Which biaxial strain in the (001) plane puts the mean nearest-neighbour distance of Co9Ni2Pt (P4/mmm) at 2.476 Å, within 0.001 Å? Calculations with EAM in LAMMPS 22 Jul 2025 settle it. Runs are only available at 0, +1.5, +3 and +4.5 %.

At +1.5 % the result is 2.499 Å. That is too high, and one run doesn't tell which way to go, so I tried 0 %: 2.501 Å. Wrong direction, so next is +4.5 % on the other side: 2.476 Å. That meets the target of 2.476 Å within the tolerance, so no further runs are needed.